Among 9 crystals of space group C222_1, we looked for a crystal whose band gap came to 2.57 eV, to within 0.20 eV, running PBEsol in CP2K for one candidate at a time.

From earlier calculations we already had the volume per atom of each candidate, listed below.

| candidate | volume per atom (Å³) |
|---|---|
| Si3GeC2 | 13.438 |
| SiGeO4 | 14.203 |
| SnSiO4 | 15.333 |
| LaGaSb2 | 27.604 |
| AlPO4 | 14.811 |
| Ti3Pt3SiGe2 | 17.227 |
| ScGaSb2 | 23.376 |
| YGaSb2 | 25.243 |
| AlGaIn3P5 | 23.560 |

We relied on a trend from earlier results for crystals of space group C222_1: a larger volume per atom mostly came with a smaller band gap.

Our first calculation was for YGaSb2 and gave a band gap of 0.00 eV.

To bring the value up, the next pick had a smaller volume per atom. It was SnSiO4, whose volume per atom was 15.333 Å³, and the result was 2.71 eV.

So this was the crystal we had been looking for.